## Looking for a crystal with a chosen minimum direct gap among crystals that contain tellurium

In this part I wanted to find out which of 8 crystals that contain tellurium has a minimum direct gap of 3.605 eV, within 0.070 eV. I calculated the minimum direct gap for one candidate at a time with AM05 in Elk 10.4.9. The atomic positions and cell shapes come from a relaxation that I had done before with PBE. Before calculating anything, I listed the known mean atomic mass of every candidate.

| candidate | structure | mean atomic mass (u) |
|---|---|---|
| BeTe | zinc blende | 68.31 |
| ZnTe | wurtzite | 96.49 |
| HgTe | P3_221 | 164.09 |
| ZnTe | zinc blende | 96.49 |
| Cd2TeSe | P-4m2 | 107.85 |
| MgTe | zinc blende | 75.95 |
| CdTe | zinc blende | 120.00 |
| ZnCd3Te4 | P-43m | 114.13 |

Earlier results for crystals that contain tellurium show that those with a higher mean atomic mass mostly have a smaller minimum direct gap. I used this to guide my choice. For MgTe, the first candidate, I got a minimum direct gap of 2.327 eV. To bring the result up, I went to BeTe, which has a lower mean atomic mass (68.31 u). Its result was 3.624 eV. This crystal matches the target of 3.605 eV within the tolerance, which ended my search.